The minimum direct gap of HfNCl (R-3m) should come to 2.44 eV, within 0.01 eV. Calculations in CP2K 2026.2 with PBE show at which biaxial strain in the (0001) plane this happens. Structure relaxation precedes these calculations and uses PBE+D3(BJ). Runs are possible only at 0, +0.8, +1.6 and +2.4 %.

The first run, at +0.8 %, gives 2.57 eV. The value is too high. To learn which way it moves, we run at +2.4 % as well and obtain 2.45 eV. This lies within the tolerance, so the search ends after two runs.